Finding the biaxial strain in its plane that gives ZrHfSe2S2 (single layer) the minimum direct gap I want

The question is at which biaxial strain in its plane the minimum direct gap of ZrHfSe2S2 (single layer) reaches 0.48 eV, within 0.02 eV, and PBEsol calculations in VASP 6.6.1 are used to find it. Before these calculations, all structures had been relaxed with PBE. Only -1.5, -0.75, 0, +0.75 and +1.5 % are available as settings for the runs.

At 0 %, the first result is 0.68 eV.
The value is above the target. With only one run there is no way to know which direction helps, so a second calculation at +0.75 % follows and yields 0.76 eV.
Following a linear estimate based on the last two runs, the target lies near -1.88 %. The nearest available choice, -1.5 %, gives 0.49 eV.
That is within the tolerance of the target, so the search stops here.